I search for the share of Se replaced by S that brings the Debye temperature of GaAgHg2Se4 (I-42m) to 191.5 K ± 1.0 K, calculating with PBEsol in VASP 6.6.1. I can run calculations only at the following settings: 0, 25, 50, 75 and 100 %.

At 50 %, the result is 182.4 K. Too low so far. I probe 100 % to see which way the value moves, and obtain 200.2 K. The linear estimate from the last two runs is about 76 %. I run the closest setting, 75 %, and get 191.2 K. It matches the target of 191.5 K within the tolerance. Search complete.